**Screening crystals of space group I-4m2 that contain selenium for a target band gap**

This section reports on a search among 11 crystals of space group I-4m2 that contain selenium for one with a band gap of 1.403 eV, with a tolerance of 0.090 eV. Each candidate is calculated in turn with HSE06 in VASP 6.6.1. The structures used here were relaxed beforehand with PBEsol. The search can draw on the mean atomic mass, which is known for each candidate and listed below.

| candidate | mean atomic mass (u) |
|---|---|
| Cd3Hg2Se5 | 113.3 |
| MgScSe2I | 70.8 |
| MgCd4Te3Se2 | 101.5 |
| Be2Hg3Se4S | 96.8 |
| Mg2HgTe2Se | 97.2 |
| Zn2HgTe2Se | 110.9 |
| Zn5SeS4 | 53.4 |
| Zn5Se4S | 67.5 |
| Hg2PbSeS2 | 125.2 |
| Zn5Se2S3 | 58.1 |
| MgCd2SeS2 | 65.4 |

The choice among the candidates draws on earlier results for crystals of space group I-4m2 that contain selenium, in which those with a higher mean atomic mass mostly have a smaller band gap.

1. The first candidate is MgScSe2I, whose band gap comes out as 2.680 eV.
2. As the value is too high, the search moved to a higher mean atomic mass, taking MgCd4Te3Se2 (101.5 u). The outcome was 1.655 eV.
3. The last two results, taken on a straight line, point to a mean atomic mass of approximately 109.0 u. This is best matched among the remaining crystals by Zn2HgTe2Se, with 110.9 u. The result was 1.117 eV.

The search is complete, and it has not produced a match. Taking the results to date and the guiding rule into account, the mean atomic mass of the wanted crystal should be between 101.5 u and 110.9 u. The untried candidates do not include any with a value in that interval. The closest result obtained was 1.655 eV, for MgCd4Te3Se2.